This section finds the strain along [010] under uniaxial stress at which the volume per atom of Ti2NClF2 (Pmmm) comes to 13.19 Å³, within 0.02 Å³, using calculations with PBEsol in SIESTA. Calculations are available only at -3, -2, -1 and 0 %.

The calculation at 0 %, the first in the series, gives 13.30 Å³. The value found up to this point is too high. Stretching a crystal usually gives it more volume, so the search moves to -1 %, where the result is 13.19 Å³. The run at -1 % gives 13.19 Å³, which meets the target of 13.19 Å³. This ends the search after two runs.